## Search over biaxial strain in the (001) plane for a chosen density of Cd3SeS2 (P2/m)

For Cd3SeS2 (P2/m) I look for the biaxial strain in the (001) plane that brings the density to 6.47 g/cm³, give or take 0.01 g/cm³, using PET-MAD-S 1.6 in UPET. Runs are possible at -2.4, -1.6, -0.8 and 0 % only, so I have to work with those points.

I start at 0 %, which gives 6.30 g/cm³. The last result is too low, and stretching a crystal usually lowers its density. I therefore chose -1.6 % as the next setting. Result: 6.42 g/cm³. Taking the last two points as a straight line puts the target at roughly -2.27 %, so I go to -2.4 %, the nearest setting. It gives 6.48 g/cm³. This is close enough to 6.47 g/cm³, and the search ends.

Table of all runs so far, in the order made:

| strain (%) | density (g/cm³) |
|---|---|
| 0 | 6.30 |
| -1.6 | 6.42 |
| -2.4 | 6.48 |